Transverse speed of sound of AlAs (zinc blende) as a function of share of As replaced by Sb

Target: a transverse speed of sound of 3.146 km/s ± 0.030 km/s for AlAs (zinc blende), by adjusting the share of As replaced by Sb. Calculations: PET-OMAD-S, UPET 0.3.1. Runs are restricted to 0, 25, 50, 75 and 100 %, and no other settings can be requested.

Starting at 75 %, the result is 2.711 km/s. The value is too low. With a single point the direction is unclear, so we try 100 %, which gives 2.629 km/s. That moved away from the target. We turn around and run at 50 %, which gives 2.854 km/s. The direction was right, the step too short. At 0 %, further on, the result is 3.140 km/s. The result lies within the tolerance, and the search ends after four runs.